# Finding the share of Ga replaced by Al at which Ga2O3 (C2/m) reaches a target lattice parameter b

This section seeks the share of Ga replaced by Al that brings the lattice parameter b of Ga2O3 (C2/m) to 3.045 Å, within 0.007 Å. The calculations are done with PET-MAD-S 1.6 in UPET. Within this work, runs are possible at 0, 25, 50, 75 and 100 % and at no other settings.

A first run is made at 100 % and gives 2.910 Å.

Because the opening run already used the outermost setting and came out too low, the search could move in one direction only. The next run used 75 %, with the result 2.948 Å.

A straight line through the last two runs reaches the target at about 11 %. The nearest available setting is 0 %, and it gives 3.043 Å.

Here the tolerance is met, and the search stops after three runs in total.